### Which biaxial strain in the (10-10) plane gives CdS (P6_3mc) the wanted mean nearest-neighbour distance

Goal: a mean nearest-neighbour distance of 2.520 Å for CdS (P6_3mc), within 0.002 Å, by choice of biaxial strain in the (10-10) plane. The runs are done with Stillinger-Weber in LAMMPS 22 Jul 2025. The choice of settings is limited to -0.5, 0, +0.5 and +1 %.

The first run, at +1 %, gives 2.530 Å. It is known that stretching a crystal usually moves its atoms apart. The value so far is too high, so the next run uses 0 %, with a result of 2.526 Å. The direction was right, the step too short. Going further to -0.5 % gives 2.517 Å. The settings -0.5 % and 0 % are neighbours, and the target of 2.520 Å lies between their results. Neither result is within the tolerance. The closest is -0.5 %, with 2.517 Å. A straight line between the two results reaches the target at about -0.33 %.

Below, the runs described above are listed in the order they were made.

```
strain (%)	mean nearest-neighbour distance (Å)
1	2.530
0	2.526
-0.5	2.517
```